Search among 11 crystals of space group P3m1 for a Fermi velocity of 2.13 ×10⁵ m/s, within 0.20 ×10⁵ m/s. Each Fermi velocity is calculated separately, with RPBE in GPAW. Before these calculations, the structures were relaxed with PBEsol.

The mean atomic mass is known for all of them. It is listed below.

| candidate | mean atomic mass (u) |
|---|---|
| CuAgPdBi | 121.70 |
| PdPtSnSb | 135.49 |
| NbVCN | 42.47 |
| TiMoC | 51.94 |
| ZrVCN | 42.05 |
| GaInAsN | 68.37 |
| CoCuAgBi | 109.83 |
| TiVC | 36.94 |
| TiTaC | 80.28 |
| Cu2AsBr | 70.48 |
| TaNbN | 95.95 |

The choice rests on earlier results for crystals of space group P3m1. In these, the mean atomic mass and the Fermi velocity mostly rise together. The first candidate is ZrVCN. Its Fermi velocity comes out at 2.38 ×10⁵ m/s. The last result is too high. So a crystal with a lower mean atomic mass is next: TiVC, with 36.94 u. It gives 2.16 ×10⁵ m/s. This is the crystal that was sought.